# Finding the biaxial strain in the (001) plane at which ZnCdPb6Se8 (P2/m) reaches a target strain normal to the plane

For ZnCdPb6Se8 (P2/m), the aim is to find the biaxial strain in the (001) plane at which the strain normal to the plane comes to 2.6 %, within 0.2 %, using PBE calculations in GPAW 26.7.0. Only the settings -3, -1.5, +1.5 and +3 % were available for the runs.

The first run, at +1.5 %, gives -0.8 %. It is known that a crystal that is stretched in a plane usually gets thinner across it. With the present value too low, the next run therefore uses -3 %, which yields 2.6 %. With this value inside the tolerance, the search is complete after two runs.